**Strain along [0001] under uniaxial stress and the transverse strain of GaInBi2S6 (P-6m2)**

The task is to find the strain along [0001] under uniaxial stress that brings the transverse strain of GaInBi2S6 (P-6m2) to -0.76 %. A deviation of up to 0.10 % is accepted. We use PBEsol in VASP. We can compute results at -3, -1.5, +1.5 and +3 %, and at no other setting.

We start at -3 %. The result is 1.22 %. A value that is too high calls for a change of setting. Since a crystal that is stretched in one direction usually shrinks across it, the change went toward +1.5 %. This gave -0.55 %. The direction was right, the step too short. A run at +3 % goes further and gives -1.06 %. No setting meets the target of -0.76 %. It falls between the results for +1.5 % and +3 %, which are neighbours. Both miss the tolerance. +1.5 % comes closest, at -0.55 %. Linear interpolation places the target near +2.1 %.